### Screening crystals that contain caesium for a target Debye temperature

Among 12 crystals that contain caesium, we look for a Debye temperature of 105 K, to within 7 K, running PBEsol in Quantum ESPRESSO for one candidate after another.

Each candidate's mean nearest-neighbour distance, known from earlier calculations, is shown in the table.

```
candidate  structure  mean nearest-neighbour distance (Å)
CsInS2          R-3m                                2.845
CsNa3F4        Pm-3m                                2.620
Cs2HgSe      Heusler                                3.652
Cs4SeS4        P-43m                                2.867
CsNO3            R3m                                1.629
Cs2ClF          R-3m                                3.121
CsK3Cl4        Pm-3m                                3.227
Cs3NaCl4       Pm-3m                                3.358
CsRbI2        P4/mmm                                3.741
Cs2HF         P4/mmm                                3.024
CsNbO3          P4mm                                2.104
CsRb3F4        Pm-3m                                2.855
```

Among crystals that contain caesium, earlier results show that a larger mean nearest-neighbour distance mostly goes with a lower Debye temperature, and the choice follows this.

1. The first candidate is CsRb3F4, and its Debye temperature comes out as 207 K.
2. That is too high, so a crystal with a larger mean nearest-neighbour distance is next: Cs2HgSe, whose mean nearest-neighbour distance is 3.652 Å. It gives 116 K.
3. With the value too high, CsRbI2 is tried next for its larger mean nearest-neighbour distance of 3.741 Å. Result: 100 K.

This crystal is the one sought, matching 105 K. The search ends after three runs.